To find the pressure at which the minimum direct gap of Au2S (Pn-3m) comes to 2.00 eV (within 0.01 eV), I ran PBE calculations in GPAW 26.7.0. As for the grid, it covers 0, 1, 2 and 4 GPa and nothing in between, since no other settings could be run.

Starting at 0 GPa, the result is 1.85 eV. With the first run at the end of the range already too low, the search could only move one way. Running 1 GPa gave 1.92 eV. A straight line through the last two runs reaches the target at about 2.1 GPa. The nearest available setting is 2 GPa, which gives 2.00 eV. Close enough: the result is within tolerance, and three runs were needed in total.

All runs in one place, in the order they were done:

| pressure (GPa) | minimum direct gap (eV) |
|---|---|
| 0 | 1.85 |
| 1 | 1.92 |
| 2 | 2.00 |